Our task is to find the biaxial strain in the (110) plane that brings the strain normal to the plane of MnFe3 (P4/mmm) to −2.27 %, within 0.30 %. Each trial is a calculation with PBE, run in GPAW. Only a fixed set of settings can be run: -2, -1, +1 and +2 %.

The first run, at −1 %, gives 1.31 %.

Here the result is too high. Since a crystal that is stretched in a plane usually gets thinner across it, we can tell where to look rather than guess. The next run uses +1 %, and it yields −1.21 %.

From the last two points, a straight line predicts the target at roughly +1.8 %. At +2 %, the nearest available setting, we get −2.31 %.

This meets the target of −2.27 % within the tolerance. The search took three runs.